We looked for the pressure at which the lattice parameter c of RbPbI2Br (Pmmm) comes to 8.19 Å, give or take 0.02 Å. All runs were done with PBEsol in VASP. Runs exist for 0, 2, 4 and 8 GPa and for no other settings.

We start at 0 GPa, which gives 8.31 Å. So far the result is too high. We know that pressure usually shortens the lattice parameters, so the search moves to 4 GPa. That run gives 8.11 Å.

From the last two runs, a linear estimate gives roughly 2.4 GPa. The next run is at 2 GPa, the nearest available, and gives 8.18 Å. The run at 2 GPa gives 8.18 Å, close enough to 8.19 Å. That took three runs in total.